**Searching crystals of space group C2/m that contain platinum for a given mean nearest-neighbour distance**

Here the goal is a mean nearest-neighbour distance of 2.451 Å, to within 0.030 Å, among 11 crystals of space group C2/m that contain platinum. I did the calculations one by one with PBEsol in VASP 6.6.1.

These are the candidates and their mean atomic mass, which I already had.

```
candidate    mean atomic mass (u)
ZrPtSn2Se8                  96.29
FeCo2Pt                     92.20
Ni7Pt                       75.74
Sr2PtSeO6                   54.53
Hg2Pd3PtTe6                140.09
TiPtSn2Se8                  92.68
Co3PdPt2O6                  64.11
FePt3                      160.27
Fe3Ni8Pt                    69.35
Co2PdPt                    104.84
HfPtSn2Se8                 103.56
```

In earlier results for crystals of space group C2/m that contain platinum, the ones with a higher mean atomic mass mostly had a larger mean nearest-neighbour distance, which is what I used here. For Co2PdPt, my first candidate, the mean nearest-neighbour distance is 2.604 Å. Since the value is too high, the next choice is FeCo2Pt, whose mean atomic mass is lower at 92.20 u. The result is 2.508 Å. This is too high, so a crystal with a lower mean atomic mass is next: Ni7Pt, with 75.74 u. It gives 2.466 Å. This crystal is the one I was searching for.